Setting the lattice parameter a of InSbS4 (Cmmm) by variation of pressure

The pressure giving a lattice parameter a of 8.24 Å ± 0.02 Å for InSbS4 (Cmmm) is sought. Runs are made with PBEsol in GPAW. Runs are possible only at the following settings: 0, 2, 4, 6 and 8 GPa.

Starting at 0 GPa, a value of 8.33 Å is found. Result so far: too high. It is known that pressure usually shortens the lattice parameters. Accordingly, 2 GPa was run next and gave 8.24 Å. This falls within the tolerance, so no further settings were tried.